### Finding the pressure at which MnI2 (CdI2 type) has the desired maximum atomic spin moment

This search concerns MnI2 (CdI2 type): which pressure brings its maximum atomic spin moment to 4.306 μB, within 0.006 μB? Each run is a calculation with LDA in FLEUR MaX-R8.1. The crystal structures had been relaxed beforehand with a different method, rev-vdW-DF2. Calculations are possible at 0, 2, 4, 6 and 8 GPa and at no other settings.

The initial run at 8 GPa gives a value of 4.260 μB.

The first value, obtained at the extreme setting, falls short of the target. Only one side is left open, and the next run, with 4 GPa, gives 4.331 μB.

By a linear estimate from the last two runs, the target lies near 5.4 GPa. The closest available setting, 6 GPa, gives 4.309 μB.

With 4.309 μB at 6 GPa, the target of 4.306 μB is met after three runs.